The target is a volume per atom of 23.8 Å³ for CaHgP (P-62m), with a tolerance of 0.1 Å³. The share of P replaced by As is varied between runs, each calculated with PBE in VASP. At settings other than 0, 33.3, 66.7 and 100 %, no runs could be done.

The search begins at 100 %, where the result is 25.0 Å³. The value from the first run is too high, and that run used the extreme setting. Accordingly, the search continues on the one remaining side with 66.7 %, which gives 24.4 Å³.

By a linear estimate based on the last two runs, the target lies at about 33 %. The next run is therefore at 33.3 %, with the result 23.8 Å³. This result is close enough to the target of 23.8 Å³, so the search stops here, after three runs in total.